Using PBE in SIESTA 5.4.2, we look for the biaxial strain in the (100) plane that brings the density of K4I2O (I4/mmm) to 2.845 g/cm³, within 0.008 g/cm³. Keep in mind, though, that runs are possible at -2, -1, 0, +1 and +2 % and nowhere in between.

We start at 0 %, which gives 2.808 g/cm³. What we have so far is too low. Physics helps here: stretching a crystal usually lowers its density. Following that, the next setting is -1 %, and it gives 2.849 g/cm³.

That result is within the tolerance, and the search ends. Between the runs, an interpolation puts the exact value of 2.845 g/cm³ at about -0.90 %.